The question is which of 10 crystals of space group Pmmm has a density of states near the Fermi level of 0.74 states/eV per atom, within 0.01 states/eV per atom. I calculated candidates one at a time using r2SCAN+SOC in the unnamed code. The table below lists the mean atomic mass of each candidate, which was already known.

```
candidate  mean atomic mass (u)
Ta3AgPtW3                174.66
Al5Ru                     39.33
AlIrWMo                  124.75
Ti3NbN4                   36.57
PtIrWMo                  166.77
ZrTi3N4                   36.36
Al5Cu                     33.08
Ti3MoN4                   36.95
Al5Ir                     54.52
TiTa3C4                   79.85
```

The choice follows a trend seen earlier among crystals of space group Pmmm, where a higher mean atomic mass mostly goes with a higher density of states near the Fermi level.

I began with PtIrWMo and got 0.54 states/eV per atom. That is too low, so next is a crystal with a higher mean atomic mass: Ta3AgPtW3, with 174.66 u. It gives 0.74 states/eV per atom. This crystal is the match, and the search is finished after two runs.